### Finding the share of Br replaced by I that gives K4Br3Cl (Im-3m) the wanted band gap

For K4Br3Cl (Im-3m), we want the share of Br replaced by I at which its band gap equals 6.233 eV within 0.040 eV. Runs with PBE0 in VASP 6.6.1 settle this. The calculations start from structures that had already been relaxed with PBEsol. Calculations were possible only at 0, 33.3, 66.7 and 100 %.

We start at 66.7 %, which gives 5.426 eV. That is too low, and one run does not tell us which way to go, so a second run follows at 33.3 %. It gives 5.793 eV. Still short of the target after a step in the right direction, we move on to 0 % and get 6.240 eV. The result is within the tolerance, so the search is complete after three runs in total.

To keep track of them, the runs are listed here in the same order in which they were done.

| share replaced (%) | band gap (eV) |
|---|---|
| 66.7 | 5.426 |
| 33.3 | 5.793 |
| 0 | 6.240 |